Candidates: 9 crystals of two elements. Target Fermi velocity: 2.261 ×10⁵ m/s, within 0.100 ×10⁵ m/s. Method: revPBE in PySCF, one candidate at a time. These calculations start from structures relaxed with r2SCAN.

The mean atomic mass of all candidates is already at hand:

```
candidate         mean atomic mass (u)
FeO (rock salt)                   35.9
NbRh (NiAs type)                  97.9
V2H (C222)                        34.3
V2Cl (C222)                       45.8
NbPt (NiAs type)                 144.0
CdTe (rock salt)                 120.0
CoO (rock salt)                   37.5
V2O (C222)                        39.3
TaSi2 (I4/mmm)                    79.0
```

Earlier results for crystals of two elements show a trend. Those with a higher mean atomic mass mostly have a higher Fermi velocity. This guides the choice.

The first candidate is V2O. Its Fermi velocity comes out at 1.878 ×10⁵ m/s.

The value lies below the target. A candidate with a higher mean atomic mass is needed. V2Cl, at 45.8 u, gives 2.313 ×10⁵ m/s.

This is the crystal sought. The search ends.